Our task is to find, among 11 crystals of space group Pm, a crystal whose Young's modulus equals 77.0 GPa within 10.0 GPa. Calculations with PBEsol in the unnamed code are carried out for one candidate at a time.

For each candidate, the mean nearest-neighbour distance has already been calculated. The table gives these values.

| candidate | mean nearest-neighbour distance (Å) |
|---|---|
| Ta2NbCN2 | 2.0823 |
| In4TeS3 | 2.5730 |
| Al2Ga3In2BP8 | 2.2888 |
| Ge2TeSe | 2.6814 |
| Gd3YSc4O12 | 2.1125 |
| Zn3CdSn2O8 | 1.9922 |
| MgZnCd2S4 | 2.4060 |
| Si2SnN4 | 1.7966 |
| CoNi3Si3Ge | 2.2722 |
| Ga4SeS3 | 2.3379 |
| Si5SnC6 | 1.8970 |

For crystals of space group Pm, earlier results indicate that the Young's modulus is mostly lower where the mean nearest-neighbour distance is larger. The choice of candidate is guided accordingly.

1. The first calculation, for Ta2NbCN2, yields a Young's modulus of 432.9 GPa.
2. The value lies above the target, which points to a crystal with a larger mean nearest-neighbour distance. For Ge2TeSe, with 2.6814 Å, the result is 73.9 GPa.

This crystal is therefore the one sought, and the search ends here.